## Matching a target formation energy among crystals that contain cadmium

Which of 11 crystals that contain cadmium has a formation energy of -2.35 eV/atom, within 0.09 eV/atom? The formation energy is calculated for one candidate at a time with PBEsol in VASP.

For each candidate, the volume per atom is already known from earlier calculations. The values follow.

| candidate | structure | volume per atom (Å³) |
|---|---|---|
| La2CdSnO6 | P2_1/c | 14.13 |
| Cd2TeSe | P3m1 | 31.17 |
| ScCdSn | P-62m | 22.44 |
| ScAlCdAu | F-43m | 18.28 |
| CdTiO3 | Imma | 11.02 |
| Mg3Zn3Cd2Se8 | Cmm2 | 25.16 |
| Na3LuCdSe4 | P-43m | 28.00 |
| ZnAl4CdO8 | F-43m | 10.05 |
| Cd3CoO4 | Pm-3m | 12.24 |
| CdGeSn4Se3S3 | P2/m | 23.66 |
| CdAg2PbTeS3 | Cm | 26.49 |

Earlier results on crystals that contain cadmium give a trend. Where the volume per atom is larger, the formation energy is mostly higher. The choice of candidate follows it.

The first calculation, for Na3LuCdSe4, gives -0.91 eV/atom. This is above the target. A candidate with a smaller volume per atom is needed, and ScAlCdAu (18.28 Å³) is chosen. It gives -0.42 eV/atom. The rule of thumb fails for ScAlCdAu, since the result moved away from the target. More than the volume per atom plays a role. The search goes on. We are too high. A crystal with a smaller volume per atom should help. ZnAl4CdO8 has 10.05 Å³ and gives -2.62 eV/atom. The linear estimate from the last two results is a volume per atom of about 11.06 Å³. Among the remaining candidates, CdTiO3 is nearest, with 11.02 Å³. The result is -2.33 eV/atom. This crystal matches the target. The search ends after four runs.